The aim is to find, among 11 crystals of space group R3m that contain oxygen, one with a Young's modulus of 102.20 GPa, within 3.00 GPa. Candidates are calculated one at a time with PBEsol in VASP 6.6.1.

Values of the formation energy from earlier calculations are collected below for all candidates.

```
candidate	formation energy (eV/atom)
RbIO3	-1.1161
MgZn2CdO4	-1.6387
ZrHfPb2O6	-2.6172
CsLiTaNbO6	-2.5348
AgNO3	-0.3037
HgNO3	-0.2531
ScInCdO4	-2.1351
RbBrO3	-0.7716
TlNO3	-0.6549
NaCNO	-0.9671
RbClO3	-0.8542
```

The choice is guided by earlier results for crystals of space group R3m that contain oxygen: those with a higher formation energy mostly have a lower Young's modulus.

For the first candidate, MgZn2CdO4, the result is 88.32 GPa. Since the result is too low, ScInCdO4 is chosen for its lower formation energy (-2.1351 eV/atom). It gives 100.22 GPa. The search is complete, since this crystal's result is within the tolerance.